### A search over biaxial strain in the (0001) plane for a target volume per atom of YBe2N2Cl (P-6m2)

The question here is which biaxial strain in the (0001) plane gives YBe2N2Cl (P-6m2) a volume per atom of 12.080 Å³, within 0.040 Å³. We calculate the volume per atom with PET-OMat-S, using UPET. Our runs are limited to the settings -1.6, -0.8, 0, +0.8 and +1.6 %.

The first run, at 0 %, gives 11.893 Å³.

So far the result is too low. We know that stretching a crystal usually gives it more volume. This points to +0.8 %, which yields 12.072 Å³.

The search stops here, with two runs in total, because this value matches 12.080 Å³ closely enough.